Target mean nearest-neighbour distance of Ti (bcc) and the corresponding pressure

We require the pressure that brings the mean nearest-neighbour distance of Ti (bcc) to 2.7816 Å (tolerance 0.0050 Å). Runs were made with Quantum ESPRESSO at the PBE level. The settings that can be calculated are 0, 1.5, 3 and 6 GPa. Values in between cannot be run.

Starting at 0 GPa, the value obtained is 2.8198 Å. Because pressure usually brings the atoms closer together, a value that is too high points towards 1.5 GPa. That setting is run next and yields 2.8070 Å. The step helped but did not go far enough. The next run, at 3 GPa, gives 2.7948 Å. A straight line through the last two runs reaches the target at about 4.6 GPa. The nearest available setting is 6 GPa, which gives 2.7719 Å. The search ends without a match. Settings 3 GPa and 6 GPa are adjacent and bracket the target of 2.7816 Å, yet both fall outside tolerance. 6 GPa comes closest with 2.7719 Å, and linear interpolation places the target at roughly 4.7 GPa.